Our task is to find a crystal. It should have an ionisation energy of 5.316 eV, within 0.060 eV. The candidates are 13 films with (11-20) faces, and we calculate them one by one with LDA in CP2K. Keep in mind how the structures were prepared. They were relaxed earlier with r2SCAN.

For each candidate, the band gap has been calculated before. These values are collected below.

| candidate | crystal structure | film | band gap (eV) |
|---|---|---|---|
| GaInF6(11-20) | R-3 | 5.2 Å | 3.66 |
| CdPbTeSe(11-20) | R3m | 8.5 Å | 0.93 |
| MgS2(11-20) | R-3m | 7.9 Å | 0.97 |
| Cd2SeS(11-20) | P3m1 | 6.3 Å | 1.78 |
| MgCdS2(11-20) | R3m | 8.1 Å | 2.22 |
| Mg3Se2S(11-20) | P3m1 | 4.1 Å | 2.73 |
| ZnHg4Te5(11-20) | R3m | 4.5 Å | 1.61 |
| LaSeF(11-20) | P6_3/mmc | 6.3 Å | 1.82 |
| GaInAsN(11-20) | R3m | 7.2 Å | 0.27 |
| GaAgO2(11-20) | R-3m | 4.5 Å | 0.84 |
| MgTe(11-20) | wurtzite | 9.1 Å | 2.58 |
| CdSiSbN(11-20) | P3m1 | 7.8 Å | 1.05 |
| InBP2(11-20) | P3m1 | 3.6 Å | 0.84 |

For films with (11-20) faces, a larger band gap mostly goes with a higher ionisation energy. Earlier results show this. It helps us pick the next candidate.

The first candidate is CdSiSbN(11-20). Its ionisation energy comes out as 5.051 eV. This result is too low. So we pick a crystal with a larger band gap. We choose ZnHg4Te5(11-20), whose band gap is 1.61 eV. It gives 5.308 eV. Here we have found the crystal we were looking for. No more candidates need checking.